# Target electron affinity within films that contain selenium

The task is to find, among 13 films that contain selenium, one whose electron affinity is 3.841 eV within 0.060 eV. Calculations use HSE06@PBE in GPAW 26.7.0, one crystal at a time. Structures were relaxed beforehand with PBE. Candidates and their band gap, known from earlier calculations:

```
candidate          crystal structure                    film  band gap (eV)
Ca2Zn2SeS3(11-20)               P3m1                   6.3 Å          3.410
Si2SeO3(0001)                      –  7 Å, Se at the surface          3.446
ZnBeSe2(110)                   I-42d                   9.7 Å          3.363
Mg3Se2S(11-20)                  P3m1                   6.2 Å          3.600
ZnCdTeSe(11-20)                  R3m                  19.7 Å          1.722
RbLuSe2(11-20)                  R-3m                   4.2 Å          3.418
Cd2HgSeS2(11-20)                P3m1                   4.3 Å          2.523
Zn2CdSe3(11-20)                 P3m1                   6.2 Å          2.560
GaAgSe2(110)                   I-42d                   8.6 Å          2.224
ZnCd2Se3(100)                  I-4m2                   4.3 Å          2.760
GeSnTeSe(11-20)                  R3m                   6.4 Å          0.942
Cd3Te2Se(11-20)                 P3m1                   9.2 Å          1.944
MgZn3Se2S2(11-20)               P3m1                  10.0 Å          3.133
```

Earlier results show a pattern for films that contain selenium. Those with a larger band gap mostly have a smaller electron affinity, which guides the next pick. Calculated first, Ca2Zn2SeS3(11-20) has an electron affinity of 2.560 eV. That is too low, so a crystal with a smaller band gap is next: ZnCdTeSe(11-20), at 1.722 eV. It gives 4.177 eV. A straight line through the last two results puts the target at a band gap of about 2.073 eV. Of those left, Cd3Te2Se(11-20) comes nearest (1.944 eV) and gives 3.954 eV. Joining the last two results by a straight line points to a band gap of about 2.056 eV. Among the rest, GaAgSe2(110), at 2.224 eV, is closest. Its result is 4.179 eV. The rule of thumb fails for GaAgSe2(110), whose result moved off target. Since band gap is not all that counts, more candidates follow. Since we are above the target, the next candidate should have a larger band gap. We choose ZnCd2Se3(100), whose band gap is 2.760 eV, and get 3.543 eV. On a straight line through the last two points, the target lies near a band gap of 2.509 eV. Cd2HgSeS2(11-20) (2.523 eV) is nearest and yields 3.868 eV. This crystal is the one looked for, found after six runs.